# Picking a crystal by volume per atom among crystals of space group C2

In this exercise, the volume per atom of 12 crystals of space group C2 is calculated one at a time with PET-OMat-S+D3(BJ) in UPET 0.3.1 until one comes within 0.6 Å³ of 23.2 Å³. Each candidate's mean atomic mass is given below. It does not need to be calculated:

| candidate | mean atomic mass (u) |
|---|---|
| Hg6TeS5 | 124 |
| Li4IrRuO6 | 35 |
| TaNb3Ga4O16 | 41 |
| AlGaCl6 | 39 |
| Cd6TeS5 | 80 |
| ZnCd2S3 | 64 |
| Mg2Ge2SbAs3 | 68 |
| AlGa3Cd2Se8 | 78 |
| YSc2Ga3N6 | 39 |
| YSc2Al2GaN6 | 32 |
| Zr3Si2GeN8 | 37 |
| Zn6TeS5 | 57 |

In earlier results for crystals of space group C2, crystals with a higher mean atomic mass mostly show a larger volume per atom. That is the rule used here to select candidates.

The first candidate is YSc2Al2GaN6, with a volume per atom of 10.6 Å³. Since the result is too low, we pick a crystal with a higher mean atomic mass, namely AlGa3Cd2Se8 (78 u), and get 25.5 Å³. Next, a linear estimate from the last two results gives a mean atomic mass of about 71 u, so Mg2Ge2SbAs3 (68 u) is calculated. It gives 26.1 Å³. Against the rule of thumb, Mg2Ge2SbAs3 takes the result further from the target. Clearly mean atomic mass is not the only factor, and the search continues. With the value above the target, ZnCd2S3 is chosen for its lower mean atomic mass of 64 u. It yields 23.1 Å³. Here the search ends, since this is the crystal we wanted.